Search over strain along [0001] under uniaxial stress for a given density of WSiC2 (R3m)

The question addressed here is at which strain along [0001] under uniaxial stress the density of WSiC2 (R3m) comes to 8.470 g/cm³, allowing a deviation of 0.006 g/cm³. Calculations with PBEsol, run in CP2K, are used to answer it. Calculations in this data set can be run only at 0, +0.75, +1.5 and +2.25 %, and no intermediate settings are available.

The search begins at +1.5 %, where the result is 8.399 g/cm³. The result up to here was too low. Given that stretching a crystal usually lowers its density, the appropriate next setting was 0 %, and it gave 8.474 g/cm³. With this the search was complete, since the result is within the tolerance. Between the runs, exactly 8.470 g/cm³ would correspond to about +0.080 %, as estimated by interpolation.